### Surface energy of ZnSiN2 (R3m) as a function of thickness of a film with (11-20) faces

For ZnSiN2 (R3m), the surface energy is to be brought to 1.250 J/m² within 0.004 J/m² by choosing the thickness of a film with (11-20) faces. Runs use PET-MAD-S 1.6 in UPET. The choice is restricted to 4.6, 6.2, 7.7 and 9.2 Å.

A first run is made at 6.2 Å. It gives 1.259 J/m². That is too high, and one run does not show which way to go. A second run at 9.2 Å gives 1.185 J/m². The target lies between the results at 6.2 Å and 9.2 Å, so the next run is at 7.7 Å. It gives 1.250 J/m². The run at 7.7 Å gives 1.250 J/m², which meets the target of 1.250 J/m².

All runs described above, in the order they were made:

| thickness (Å) | surface energy (J/m²) |
|---|---|
| 6.2 | 1.259 |
| 9.2 | 1.185 |
| 7.7 | 1.250 |